Which of 15 point defects in crystals that contain nitrogen has a defect formation energy of 1.912 eV, within 0.200 eV? The defect formation energy is calculated for one candidate at a time with PET-OMat-S in UPET 0.3.1. Earlier calculations give the outward shift of the neighbours of each candidate:

| candidate | crystal structure | defect | mean outward shift of neighbours (Å) |
|---|---|---|---|
| ZrHfCN | P3m1 | Zr vacancy, cell of 35 atoms | 0.13 |
| Zr3CN | R3c | C-on-N antisite, cell of 30 atoms | 0.02 |
| Si2Ge3SnN8 | Pm | N vacancy (site 3 of 8), cell of 41 atoms | 0.02 |
| ZrWN2 | P-6m2 | N vacancy (next to 3 W and 2 Zr), cell of 31 atoms | 0.04 |
| Sc2InN3 | Immm | Sc vacancy, cell of 29 atoms | 0.17 |
| Mg6Zn2BN | P4/mmm | B vacancy, cell of 39 atoms | -0.03 |
| Si4GeSnN8 | Pm | N vacancy (site 2 of 8), cell of 27 atoms | -0.05 |
| Zr2Hf2N3 | R3m | N vacancy (next to 3 Hf and 3 Zr), cell of 27 atoms | 0.03 |
| Al5BP2N4 | P3m1 | Al vacancy (site 3 of 5), cell of 35 atoms | -0.17 |
| Ga2AsN | P3m1 | Ga vacancy (4-fold site), cell of 35 atoms | 0.09 |
| ZrHfN2 | P-6m2 | N vacancy, cell of 35 atoms | 0.02 |
| Ca2IN | R-3m | I vacancy, cell of 27 atoms | 0.04 |
| La3InN | Pm-3m | N vacancy, cell of 39 atoms | 0.12 |
| ZrTi3C3N | R3m | Zr vacancy, cell of 31 atoms | 0.08 |
| Zr4Al2CN | P-3m1 | Zr-on-Al antisite, cell of 32 atoms | 0.02 |

Earlier calculations on point defects in crystals that contain nitrogen show outward shifts of the neighbours and defect formation energies rising mostly together: a larger outward shift of the neighbours tends to come with a higher defect formation energy. The search relies on this.

The search starts with the N vacancy in Si4GeSnN8, which yields 2.347 eV. Since the value exceeds the target, we pick the Al vacancy in Al5BP2N4, with a smaller outward shift of the neighbours of -0.17 Å. Its result is 1.863 eV. This crystal is the match, and the search concludes.